### MgZnO2 (P3m1): adjusting strain along [0001] under uniaxial stress to reach a given minimum direct gap

At what strain along [0001] under uniaxial stress does the minimum direct gap of MgZnO2 (P3m1) reach 3.44 eV, within 0.01 eV? We answer this with HSE06@PBE calculations in GPAW 26.7.0. All structures were relaxed with PBE before these calculations. Calculations can only be run at the following settings: -1.6, -0.8, 0, +0.8 and +1.6 %.

At 0 % the result is 3.46 eV.

That is too high, and one run does not show which way to go, so we tried +1.6 % next, which gives 3.42 eV.

A straight line through the last two runs reaches the target at about +0.80 %. The nearest available setting is +0.8 %, which gives 3.44 eV.

This is close enough to 3.44 eV, and the search ends after three runs.